The question is at which biaxial strain in the (0001) plane the density of WSiC2 (P3m1) reaches 8.25 g/cm³, within 0.02 g/cm³. We answer it with PBEsol calculations in VASP. For this question, the choice is limited to 0, +0.75, +1.5 and +2.25 %, since those are the only settings at which runs are possible.

At 0 %, the result is 8.48 g/cm³. At this point the result is too high. It is known that stretching a crystal usually lowers its density. Following that, the next run uses +0.75 %, and the value there is 8.39 g/cm³. From a linear estimate through the last two points, the target should be reached at roughly +1.92 %. Running at the nearest setting, +2.25 %, gives 8.21 g/cm³. Since the results at +0.75 % and +2.25 % bracket the target, we try +1.5 %, which lies between them. The result is 8.30 g/cm³. Between the neighbouring settings +1.5 % and +2.25 % the result passes through the target of 8.25 g/cm³, but neither setting lands inside the tolerance. The best available is +2.25 %, giving 8.21 g/cm³. A straight-line estimate places the crossing near +1.92 %.